# Volume per atom as a selection criterion within crystals of four elements

This section describes a search among 15 crystals of four elements for a volume per atom of 44.640 Å³, within a tolerance of 0.800 Å³. Each candidate was calculated in turn with PBE as implemented in CP2K 2026.2.

Before the search, the mean atomic mass of each candidate was already available. It is listed below.

| candidate | mean atomic mass (u) |
|---|---|
| Rb6SbPTe8 (Amm2) | 105.40 |
| Ga2InBN4 (Cm) | 40.14 |
| BaSrTa2O6 (Fm-3m) | 68.28 |
| ZnCdTeSe (P3m1) | 96.09 |
| Na2TaNbO6 (R-3) | 41.58 |
| Al2Ga3As3N2 (Imm2) | 51.59 |
| Y2ScGaN4 (R-3m) | 43.56 |
| CsLiWO4 (I-4) | 55.38 |
| ZrSi2GeO8 (P2/m) | 29.00 |
| Ni2PdIrSi4 (Pm) | 66.05 |
| HfSnSe2S2 (P1) | 86.54 |
| SrCaTa2O6 (Amm2) | 58.56 |
| TaAlCoRu (P4mm) | 91.98 |
| Sc4AlInN6 (Cmmm) | 33.81 |
| AlGaIn2S6 (P-6m2) | 51.87 |

In earlier results for crystals of four elements, the mean atomic mass and the volume per atom mostly rise together, so that a higher mean atomic mass goes with a larger volume per atom. We use this to pick candidates. A first calculation for SrCaTa2O6 gives 12.494 Å³. This is too low, so the next candidate should have a higher mean atomic mass. We chose Rb6SbPTe8, with a mean atomic mass of 105.40 u, which gives 44.805 Å³. The search is complete: this is the crystal being looked for.